# Point defects in crystals that contain antimony screened by change in volume per atom

This experiment searches 14 point defects in crystals that contain antimony for a change in volume per atom of -5.290 %, with a tolerance of 0.200 %. The change in volume per atom of each candidate is obtained separately with PET-OMAD-S in UPET. For each candidate, the distance to the site's neighbours is already available from previous calculations, as follows.

```
candidate    crystal structure                                                                defect  mean distance to neighbours (Å)
Al7Sb6As                   R3m                                                              3.57% Zn                            2.601
Ga6Sb2As3P                  Cm                                                               16.7% S                            2.671
NiSb2                     Pnnm                                            Pb-doped, cell of 24 atoms                            2.737
Sb                        R-3m  Sn-doped, +1.5% biaxial strain in the (0001) plane, cell of 32 atoms                            3.119
Ga2In2SbAs3               Amm2                                                                25% Pb                            2.781
PdSb                 NiAs type                                            Bi-doped, cell of 32 atoms                            2.825
ZnSnSb2                  I-42d                                                              12.5% Al                            2.671
Ga3SbAs2                  P3m1                                                               12.5% C                            2.054
InSb               zinc blende                                            Bi-doped, cell of 32 atoms                            2.882
BaPtSb                   P-6m2                                             P-doped, cell of 24 atoms                            2.328
HfFe2MoSb2                 R3m                                             Y-doped, cell of 24 atoms                            2.877
AlGaSbAs                   R3m  Ge-doped, +0.8% biaxial strain in the (0001) plane, cell of 28 atoms                            2.488
AlIn3Sb2As2                 C2                                                                25% Si                            2.559
Zr5Sb4                P6_3/mcm                                                                 5% Hf                            2.971
```

Earlier work on point defects in crystals that contain antimony shows that a larger distance to the site's neighbours is mostly found together with a larger change in volume per atom, and this is used to direct the search.

1. Ga6Sb2As3P with 16.7% S is calculated first, giving a change in volume per atom of -0.157 %.
2. The result exceeds the target. The next candidate therefore has a smaller distance to the site's neighbours: Ga3SbAs2 with 12.5% C (2.054 Å), which gives -5.268 %.

This is the crystal that was sought, and the search ends.